The task: among 12 crystals of space group R3m that contain nitrogen, find a crystal with a basal-plane Drude plasma energy of 5.7 eV, within 0.1 eV. The unnamed code with r2SCAN calculates one candidate after another.

For each candidate, the volume per atom is already known from earlier calculations:

| candidate | volume per atom (Å³) |
|---|---|
| Ti2GaN | 12.91 |
| In2AsN | 21.50 |
| In2SbN | 24.09 |
| ZrNbCN | 11.74 |
| HfTaCN | 11.43 |
| ZrHfCN | 12.32 |
| ZrTiCN | 11.21 |
| ZrTaCN | 11.66 |
| Ti2SiN | 12.24 |
| TiTaCN | 10.40 |
| Ti2AlN | 13.07 |
| Ti2CN | 12.47 |

Earlier results for crystals of space group R3m that contain nitrogen guide the search. In these crystals, the basal-plane Drude plasma energy is mostly lower when the volume per atom is larger. The search starts with ZrTiCN, whose basal-plane Drude plasma energy comes out as 6.1 eV. Too high, so we pick a crystal with a larger volume per atom, namely Ti2SiN at 12.24 Å³. It yields 5.7 eV. With this result, the search has found the crystal it needs.